Using VASP with PBE, runs for HfO2 (P4_2/nmc) at different values of strain along [001] under uniaxial stress are made until the band gap comes within 0.004 eV of 4.652 eV. We can run at -1, -0.5, 0, +0.5 and +1 %, with nothing in between.

The search starts at +1 %, which gives 4.692 eV. With the starting run at the edge of the range and its value too high, all remaining candidates lie on one side. Result for 0 %: 4.683 eV.

Going further in the same direction, to −0.5 %, gives 4.654 eV, since the last step did not go far enough. This meets the tolerance. Search finished.

Runs so far, in chronological order:

| strain (%) | band gap (eV) |
|---|---|
| 1 | 4.692 |
| 0 | 4.683 |
| −0.5 | 4.654 |